### The elastic constant C33 of crystals that contain oxygen and the choice of one crystal to match a target

We searched among 12 crystals that contain oxygen for one with an elastic constant C33 of 165 GPa, within 10 GPa, calculating the elastic constant C33 of one candidate at a time with HSE06 in the unnamed plane-wave code. The volume per atom of each candidate was already known from earlier calculations and is listed below.

| candidate | volume per atom (Å³) |
|---|---|
| Ca2ScBiO6 (R-3) | 13.088 |
| Ca6SiGeO2 (P4/mmm) | 20.892 |
| YAlCO (P6_3mc) | 13.288 |
| ZnO (wurtzite) | 11.942 |
| YInCO (P6_3mc) | 15.541 |
| SrO (NiAs type) | 16.855 |
| BaO (NiAs type) | 20.422 |
| Sr4CaO5 (I4/m) | 16.460 |
| AlGaCu2O4 (R-3m) | 10.471 |
| BaSr3Sb2O (I4mm) | 31.996 |
| GaAgO2 (R-3m) | 12.034 |
| NbO2 (I4_1/a) | 11.622 |

For crystals that contain oxygen, earlier results indicated that a larger volume per atom mostly went with a lower elastic constant C33. We used this to choose among the candidates.

For the first candidate, GaAgO2, the calculation gave 443 GPa.

Since the last result was too high, a candidate with a larger volume per atom was taken. For Ca6SiGeO2 (20.892 Å³), 137 GPa was obtained.

From the last two results, a linear estimate gave a volume per atom of about 20.081 Å³. Of those not yet calculated, BaO was nearest at 20.422 Å³. It gave 174 GPa.

With the value inside the tolerance around the target of 165 GPa, this crystal was the answer, found after three runs.